### Finding the biaxial strain in the (001) plane that gives Al5GaAs6 (Pmm2) a target volume per atom

I look for the biaxial strain in the (001) plane at which the volume per atom of Al5GaAs6 (Pmm2) comes to 23.15 Å³, within 0.07 Å³, using PET-OMat-S+D3(BJ) in UPET. I could only run the calculations at -3, -1.5, 0, +1.5 and +3 %.

At 0 %, the first result is 22.81 Å³. So far the result is too low, and stretching a crystal usually gives it more volume. I therefore tried +1.5 % next and got 23.13 Å³. With this, the search is done. The result is within the tolerance, and it took two runs.